**Screening crystals that contain titanium for a target density of states near the Fermi level**

This memo covers a search through 10 crystals that contain titanium for a density of states near the Fermi level of 0.937 states/eV per atom, with a tolerance of 0.020 states/eV per atom. I run PBE calculations in VASP on one candidate at a time. I collected the volume per atom of the candidates from earlier calculations in the following table.

| candidate | structure | volume per atom (Å³) |
|---|---|---|
| Ti2Cu3RuW2 | I4mm | 14.51 |
| TiMo3 | Cmmm | 15.88 |
| TiZnSbN | P3m1 | 17.76 |
| BaHfTi2O6 | P4/mmm | 12.12 |
| TiAl6W | P4/mmm | 15.43 |
| Ti2GaB | P6_3/mmc | 14.91 |
| BaTiSb2 | I4/mmm | 31.28 |
| TiTaNbC3 | I4mm | 10.93 |
| Ba2TiTaO6 | P4/mmm | 13.68 |
| TiVMoSi6 | P2 | 13.49 |

I picked the candidate using earlier results for crystals that contain titanium, where the density of states near the Fermi level is mostly higher when the volume per atom is larger.

The first candidate is Ba2TiTaO6, with a density of states near the Fermi level of 0.243 states/eV per atom. The value lies below the target, which points to a larger volume per atom. The next candidate is BaTiSb2, with 31.28 Å³, and it yields 0.928 states/eV per atom. I stopped after two runs, since BaTiSb2 gives 0.928 states/eV per atom and so meets the target.